Problem: find the biaxial strain in the (001) plane for which the band gap of BeSO4 (I-4) is 6.859 eV, within 0.004 eV. Method: calculations with LDA, carried out in GPAW. All crystal structures had first been relaxed with PBEsol, and the calculations start from these. Only the settings -2.4, -1.2, 0, +1.2 and +2.4 % are available for the runs, so the answer has to be one of these.

The search begins with a run at +1.2 %, which gives 6.820 eV. Too low so far. To learn which way the value moves, we make a second run at -1.2 %, which gives 6.861 eV.

This meets the target of 6.859 eV within the tolerance, and the search ends. If we interpolate between the runs, exactly 6.859 eV corresponds to about -1.08 %.